This section searches 12 crystals of three elements for a volume per atom of 12.7 Å³, with a tolerance of 0.6 Å³. The volume per atom of each candidate is computed in turn with VASP at the PBE level. For all candidates the mean atomic mass is known in advance. The values are:

| candidate | structure | mean atomic mass (u) |
|---|---|---|
| Si6Ge5C | P3m1 | 45.31 |
| AlAuTe2 | I4/mcm | 119.79 |
| W2MoGe6 | C222 | 99.93 |
| HfSnS4 | Cmmm | 70.91 |
| CrAgSe2 | R3m | 79.45 |
| Sm3GaCo3 | Cmcm | 99.66 |
| InCo4Ge | P-6m2 | 70.53 |
| WGeC2 | P3m1 | 70.12 |
| HfTi2C3 | C2/m | 51.71 |
| Ni2SnP | Pnma | 66.77 |
| Si3SnC4 | P3m1 | 31.38 |
| Cd3Se2S | Cmc2_1 | 87.87 |

Among crystals of three elements, a higher mean atomic mass has mostly gone together with a larger volume per atom in earlier results, and the choice was made accordingly.

HfSnS4 is calculated first. Its volume per atom is 23.4 Å³.

Too high a value calls for a lower mean atomic mass. The next candidate, Si3SnC4 with 31.38 u, gives 11.9 Å³.

The value is below the target, and HfTi2C3, with a higher mean atomic mass of 51.71 u, is tried next. It gives 11.0 Å³.

For HfTi2C3, the result moved away from the target despite the rule of thumb. This indicates that mean atomic mass alone is not decisive. Because the result is too low, WGeC2 is calculated next, as its mean atomic mass of 70.12 u is higher. It gives 12.7 Å³.

Since the result agrees with 12.7 Å³, this crystal is the one that was looked for.